Picking one of the crystals of space group I4mm by its transverse speed of sound

Which of 11 crystals of space group I4mm has a transverse speed of sound of 1.358 km/s, within 0.090 km/s? To find out, I calculated the transverse speed of sound for one candidate at a time. I used MACE-MPA-0 in MACE 0.3.16.

The next table shows one value per candidate. It is the mean nearest-neighbour distance, taken from earlier calculations.

```
candidate	mean nearest-neighbour distance (Å)
YScInN3	2.2716
AlFeMo	2.4989
ScGaInSb3	2.8750
HfTa2Nb2N5	2.2137
CaLaAlO4	2.0612
ZrVMoN3	2.0732
CoNiPtSi6	2.3517
HfTaNbC3	2.2373
In2Ni3Au	2.5591
MnFeCo	2.4674
Fe2CoNi2	2.4788
```

Earlier results for crystals of space group I4mm show a trend. Those with a larger mean nearest-neighbour distance mostly have a lower transverse speed of sound. We use this to guide the choice.

The first crystal to be calculated is CoNiPtSi6. It gives 2.428 km/s. The value lies above the target. A crystal with a larger mean nearest-neighbour distance is therefore next. This is In2Ni3Au, at 2.5591 Å. The result is 1.361 km/s. This crystal meets the target. No further candidates need to be checked.